Selecting from sheets that contain tin by minimum direct gap

Which of 12 sheets that contain tin has a minimum direct gap of 1.274 eV, to within 0.080 eV? We calculate the minimum direct gap with r2SCAN+D3(BJ) in VASP 6.6.1, one candidate at a time. We already have the mean nearest-neighbour distance for each candidate from previous calculations:

```
candidate          form  mean nearest-neighbour distance (Å)
TiSn2S6    single layer                                2.499
GeSnSe4    single layer                                2.597
GeSnSe2S2      2 layers                                2.513
PtSn2S6    single layer                                2.463
Sn2SeS3        3 layers                                2.592
CdSnS2     single layer                                2.540
HfSnS4         2 layers                                2.542
SnF4       single layer                                1.950
HfSn2SeS5  single layer                                2.563
PtSn2Se5S      2 layers                                2.505
SnO2           5 layers                                2.095
ZrSn3Se8   single layer                                2.710
```

Among sheets that contain tin, a larger mean nearest-neighbour distance has mostly gone together with a smaller minimum direct gap in earlier results, and we use this to choose. Our first choice is SnO2. Its minimum direct gap is 2.583 eV. That is too high, so next we take a crystal with a larger mean nearest-neighbour distance: PtSn2S6, whose mean nearest-neighbour distance is 2.463 Å. It gives 2.226 eV. Too high. The next candidate, GeSnSe4, has a larger mean nearest-neighbour distance (2.597 Å) and gives 0.692 eV. Fitting a straight line to the last two results gives a mean nearest-neighbour distance of about 2.546 Å for the target. The best match left is HfSnS4, with 2.542 Å, and it gives 1.383 eV. The result lies above the target. We therefore move to HfSn2SeS5, with a larger mean nearest-neighbour distance of 2.563 Å, and obtain 1.630 eV. The result for HfSn2SeS5 runs against the guide and away from the target, which shows that the mean nearest-neighbour distance alone does not settle the matter. The search continues. To bring the value down, we pick Sn2SeS3, whose mean nearest-neighbour distance of 2.592 Å is larger. This yields 1.300 eV. The search is therefore over: this crystal meets the requirement.